The task is to tune the pressure for Ag (fcc) until its volume per atom is 16.3 Å³, give or take 0.1 Å³. Each run is an r2SCAN calculation in the unnamed plane-wave code. The setting is limited to a fixed set. It can take -2, -1, 0, 0.9, 2.1, 4.5, 9, 15, 22.5 and 30 GPa, and nothing in between.

Starting at 9 GPa gives 16.1 Å³.

The current result is too low. We know that pressure lowers the volume per atom. So we move to 4.5 GPa. The result there is 16.6 Å³. Result: no setting works. 4.5 GPa and 9 GPa sit next to each other and bracket 16.3 Å³. Neither is close enough. The nearest is 9 GPa at 16.1 Å³. Interpolating linearly between them gives about 7.20 GPa.